# Locating the biaxial strain in the (0001) plane at which Na2LiSbO4 (P-6m2) attains a prescribed strain normal to the plane

This section follows a search for the biaxial strain in the (0001) plane that gives Na2LiSbO4 (P-6m2) a strain normal to the plane of -0.42 %, within 0.08 %, the strain normal to the plane being calculated with r2SCAN+D3(BJ) in VASP. The search is confined to the settings -1, -0.5, +0.5 and +1 %, since these are the only ones at which a run can be made.

Starting at -0.5 %, one obtains 0.40 %.
It is known that a crystal that is stretched in a plane usually gets thinner across it. With the current value too high, this fixes the side on which the search must continue, and the run with +1 % returned -0.79 %.
On a linear estimate based on the last two runs the target lies at roughly +0.53 %. Of the settings available, +0.5 % comes closest, and there the result is -0.39 %.
With this value inside the tolerance, the search comes to an end.